Using VASP with PBE+D3(BJ), we searched for the pressure that brought the lattice parameter c of Ba2InAuCl8 (P4mm) to 13.53 Å, within a tolerance of 0.07 Å. Only the settings 0, 0.5, 1 and 2 GPa were available for the calculations.

We started at 2 GPa and obtained 12.51 Å. The value obtained so far was too low. Since pressure usually shortens the lattice parameters, the search moved to 1 GPa, which gave 13.30 Å.

A linear estimate from the last two runs placed the target near 0.71 GPa. The run at 0.5 GPa, the closest available setting, yielded 13.56 Å. The result was accordingly accepted as matching the target of 13.53 Å, and the search was stopped.